Problem: at which shear strain between [1-100] and [11-20] does the mean nearest-neighbour distance of GaN (wurtzite) reach 1.938 Å, within 0.001 Å? Calculations with Stillinger-Weber in LAMMPS 22 Jul 2025 answer this. Only the following settings are available: 0, +2.25, +4.5 and +6.75 %.

At 0 %, the first run gives 1.954 Å. Result of the first run: too high, at an extreme setting. That leaves the settings on one side only. Next: +2.25 %, which gives 1.948 Å. The straight line through the last two points meets the target near +6.0 %. Next, then, is +6.75 %, with 1.938 Å. The search therefore ends here, after three runs, with a result close enough to 1.938 Å.